Which pressure yields the wanted lattice parameter a in CsSnI2Cl (P4/mmm)

At what pressure does the lattice parameter a of CsSnI2Cl (P4/mmm) reach 5.98 Å, within 0.02 Å? Calculations with MACE-MPA-0 in MACE 0.3.16 answer this. Runs are possible only at 0, 1, 2 and 4 GPa.

The first setting tried is 2 GPa. It yields 6.14 Å.

Current value: too high. Because pressure usually shortens the lattice parameters, we move to 4 GPa. Result: 5.99 Å. This meets the target, 5.98 Å, within the tolerance. The search took two runs.